The question is which of 15 films that contain lanthanum has an ionisation energy of 5.33 eV, within 0.10 eV. We calculate the ionisation energy with PBEsol in GPAW, one candidate at a time.

Below are the values of band gap for all candidates, as obtained in earlier calculations.

\begin{tabular}{lrrr}
\hline
candidate & crystal structure & film & band gap (eV) \\
\hline
LaLuO3(001) & Pnma & 5.8 Å & 3.07 \\
LaY2ScO6(010) & – & 8 Å, Sc at the surface & 2.85 \\
La2MgTiO6(010) & P2\_1/c & 8.4 Å & 3.04 \\
La2O3(10-11) & P-3m1 & 8.9 Å & 1.35 \\
BaLa2ZrO6(001) & P2\_1/c & 9.0 Å & 2.59 \\
LaLuY2O6(010) & – & 8 Å, Lu at the surface & 2.64 \\
NaLaCd4P4(100) & P2/m & 21.0 Å & 0.86 \\
LaBiSe2O(100) & P4/nmm & 4.1 Å & 1.05 \\
LaSO(110) & Cmce & 10.7 Å & 1.71 \\
LaCuTeO(100) & P4/nmm & 10.3 Å & 1.12 \\
LaB6(111) & Pm-3m & 4.8 Å & 0.18 \\
La2SO2(11-20) & P-3m1 & 8.0 Å & 2.51 \\
CsLaCdN2(100) & Cmc2\_1 & 3.7 Å & 0.66 \\
Ba2LaSbO6(010) & C2/m & 12.1 Å & 2.19 \\
LaYO3(11-20) & P3m1 & 3.8 Å & 2.94 \\
\hline
\end{tabular}

We let earlier results guide the search. For films that contain lanthanum, those with a larger band gap have mostly shown a higher ionisation energy.

We started with LaY2ScO6(010), which gives 4.91 eV. Too low. We therefore moved to a larger band gap and took LaLuO3(001), with 3.07 eV. It yields 5.35 eV. That matches the target of 5.33 eV within the tolerance, and the search ends after two runs.